## Finding a target electron affinity among films with (001) faces

The aim was to find, among 10 films with (001) faces, one whose electron affinity is 4.070 eV to within 0.100 eV. I used PBE in VASP and calculated one candidate at a time. Values of the mean nearest-neighbour distance from earlier calculations are available for all candidates. They are listed here.

| candidate | crystal structure | film | mean nearest-neighbour distance (Å) |
|---|---|---|---|
| ZrTiO4(001) | – | 8 Å, O at the surface | 1.9327 |
| CaO(001) | rock salt | 4.8 Å | 2.3189 |
| HfO2(001) | Pbca | 10.2 Å | 2.0349 |
| Y2ZrCdO6(001) | P2_1/c | 11.5 Å | 2.1193 |
| Na4SnS4(001) | P-42_1c | 7.0 Å | 2.5931 |
| Mg3Si3S2O7(001) | – | 7 Å, S at the surface | 1.8794 |
| Ag2SO4(001) | Fddd | 12.3 Å | 1.7213 |
| WPbO4(001) | I4_1/a | 12.2 Å | 1.9315 |
| KF(001) | rock salt | 16.3 Å | 2.6959 |
| RuTe2(001) | Pa-3 | 12.9 Å | 2.6106 |

I relied on a trend seen in earlier results for films with (001) faces: where the mean nearest-neighbour distance is larger, the electron affinity mostly falls. The first candidate is Ag2SO4(001), and its electron affinity comes out as 4.872 eV. Too high, so I looked for a larger mean nearest-neighbour distance and took WPbO4(001) (1.9315 Å). The result is 4.057 eV. So this is the crystal that the search was meant to find, reached after two runs.